# Screening of crystals that contain selenium for a target net spin moment per atom

Which of 10 crystals that contain selenium has a net spin moment per atom of 0.10 μB, within 0.01 μB? Candidates are calculated one after another with LDA, run in SIESTA 5.4.2. Relaxation of the structures was done earlier, with PBE+D3(BJ), a different method. Earlier calculations give the following values of density of states near the Fermi level for the candidates.

```json
[
  {"candidate": "VSnSe3S", "structure": "P3m1", "DOS within 0.2 eV of the Fermi level (states/eV per atom)": 0.38},
  {"candidate": "VPbSe3S", "structure": "P3m1", "DOS within 0.2 eV of the Fermi level (states/eV per atom)": 0.64},
  {"candidate": "VSnSe4", "structure": "P2/m", "DOS within 0.2 eV of the Fermi level (states/eV per atom)": 0.57},
  {"candidate": "ZrV2Se5S", "structure": "P3m1", "DOS within 0.2 eV of the Fermi level (states/eV per atom)": 0.49},
  {"candidate": "ReMo2SeS5", "structure": "P3m1", "DOS within 0.2 eV of the Fermi level (states/eV per atom)": 0.41},
  {"candidate": "VBiSe4", "structure": "P-6m2", "DOS within 0.2 eV of the Fermi level (states/eV per atom)": 0.62},
  {"candidate": "TiReSe4", "structure": "P-6m2", "DOS within 0.2 eV of the Fermi level (states/eV per atom)": 0.75},
  {"candidate": "TiReSeS3", "structure": "P3m1", "DOS within 0.2 eV of the Fermi level (states/eV per atom)": 0.65},
  {"candidate": "VReSeS3", "structure": "P3m1", "DOS within 0.2 eV of the Fermi level (states/eV per atom)": 0.96},
  {"candidate": "VPtSe4", "structure": "P-3m1", "DOS within 0.2 eV of the Fermi level (states/eV per atom)": 0.45}
]
```

Among crystals that contain selenium, a higher density of states near the Fermi level has mostly gone with a smaller net spin moment per atom in earlier results. The choice is guided by this. TiReSeS3 is calculated first. Its net spin moment per atom comes out as 0.00 μB. Since the last value falls short of the target, a candidate with a lower density of states near the Fermi level is chosen. VPtSe4 (0.45 states/eV per atom) gives 0.21 μB. A straight line through the last two points meets the target at a density of states near the Fermi level of about 0.55 states/eV per atom. VSnSe4 is taken as nearest, at 0.57 states/eV per atom, and gives 0.10 μB. This crystal matches the target, so the search is stopped. Total: three runs.